# Matching a target formation energy across crystals of space group P4_2/mnm

We search 12 crystals of space group P4_2/mnm for one with a formation energy of -2.2262 eV/atom, within 0.0800 eV/atom, and calculate each candidate in turn with PBEsol in the unnamed code.

For each candidate we already know the mean atomic mass, as listed below.

```json
[
  {"candidate": "ZrNi4As2", "mean atomic mass (u)": 68},
  {"candidate": "MnF2", "mean atomic mass (u)": 31},
  {"candidate": "ZrO2", "mean atomic mass (u)": 41},
  {"candidate": "LuNi4P2", "mean atomic mass (u)": 67},
  {"candidate": "MgSb2O6", "mean atomic mass (u)": 40},
  {"candidate": "ZnO", "mean atomic mass (u)": 41},
  {"candidate": "NbNi4P2", "mean atomic mass (u)": 56},
  {"candidate": "MgCu4P2", "mean atomic mass (u)": 49},
  {"candidate": "LuCo4P2", "mean atomic mass (u)": 68},
  {"candidate": "In3Ru", "mean atomic mass (u)": 111},
  {"candidate": "NiF2", "mean atomic mass (u)": 32},
  {"candidate": "LuPd4P2", "mean atomic mass (u)": 95}
]
```

Earlier results for crystals of space group P4_2/mnm suggest a rule of thumb. If the mean atomic mass is higher, the formation energy is mostly higher as well, and this steers the search. Our first calculation, for MgCu4P2, yields -0.2598 eV/atom. This is too high, so we move to a crystal with a lower mean atomic mass: MnF2, with 31 u. It gives -2.2474 eV/atom. That makes this crystal the one we want, and we stop here.